Target: a longitudinal speed of sound of 8.030 km/s (tolerance 0.020 km/s) for AlP (zinc blende), adjusted through the pressure. Method: PBEsol, VASP. Calculations are available only at 0, 1.5, 3 and 6 GPa.

The initial calculation at 0 GPa yields 7.932 km/s. An end setting was used first and its value is too low. Only one side is left to search, and 1.5 GPa comes next, with 8.023 km/s. The result agrees with the target of 8.030 km/s within the tolerance, so no further runs were made.